Task: find the strain along [110] under uniaxial stress at which the volume per atom of KNbO3 (P4mm) reaches 12.733 Å³, within 0.002 Å³. We answer this with PBEsol calculations in the unnamed plane-wave code. The available settings are -2.25, -1.5, -0.75 and 0 %. No other values can be used.

The first run is at 0 %. It gives 12.815 Å³. With -0.75 % we get 12.783 Å³. We chose this setting because the last value was too high and stretching a crystal usually gives it more volume. A straight line through the last two runs reaches the target at about -1.92 %. The nearest available setting is -2.25 %. It gives 12.732 Å³. This is close enough to 12.733 Å³. We stop after three runs.

Here are all the runs, listed in the order in which they were done.

| strain (%) | volume per atom (Å³) |
|---|---|
| 0 | 12.815 |
| -0.75 | 12.783 |
| -2.25 | 12.732 |